## Finding the pressure at which MgS (rock salt) reaches a given mean nearest-neighbour distance

Using revTPSS in VASP, we search for the pressure at which the mean nearest-neighbour distance of MgS (rock salt) lies within 0.0060 Å of 2.5159 Å. In this exercise the calculations can be carried out only at the settings 0, 5, 10 and 15 GPa, so the answer must be chosen from among these values.

Starting at 5 GPa, we find 2.5564 Å. So far the value is too high. Since pressure usually brings the atoms closer together, the next setting should lie on the side that corrects this, and we therefore try 15 GPa, which gives 2.4832 Å. The straight line through the two latest runs meets the target at about 10.5 GPa. Taking the nearest available setting, 10 GPa, we find 2.5166 Å. That is close enough to 2.5159 Å to meet the tolerance, and the search is therefore finished.

The table below lists all the runs described above, in the order in which they were made.

```
pressure (GPa)  mean nearest-neighbour distance (Å)
5                                            2.5564
15                                           2.4832
10                                           2.5166
```